# Finding a target Young's modulus among crystals of three elements

This search covers 12 crystals of three elements. The target is a Young's modulus of 126.02 GPa, within 9.00 GPa. We run PET-MAD-S 1.6+D3(BJ) in UPET for one candidate at a time.

Here is the mean nearest-neighbour distance for each candidate, taken from earlier calculations.

```
candidate     structure  mean nearest-neighbour distance (Å)
MgHgS2            P-4m2                                 2.47
GaAlP2             P3m1                                 2.35
TaRuBi     half-Heusler                                 2.69
Na8Se3S           Pm-3m                                 2.85
SnPb3I8            P2/m                                 3.22
ScInN2           Pna2_1                                 2.11
TiCdCl6              C2                                 2.38
Cd3Hg2Te5           R3m                                 2.82
Y3In5N8            Cmm2                                 2.32
AgInTe2           I-42d                                 2.78
Si6SnC7             R3m                                 1.89
KSbS2              R-3m                                 2.88
```

We use a trend from earlier results. In crystals of three elements, a larger mean nearest-neighbour distance usually comes with a lower Young's modulus.

The first candidate is TiCdCl6. The calculation gives 20.24 GPa.

This falls short. We try ScInN2, with a smaller mean nearest-neighbour distance of 2.11 Å. It gives 123.64 GPa.

So this crystal is the one we wanted. We stop.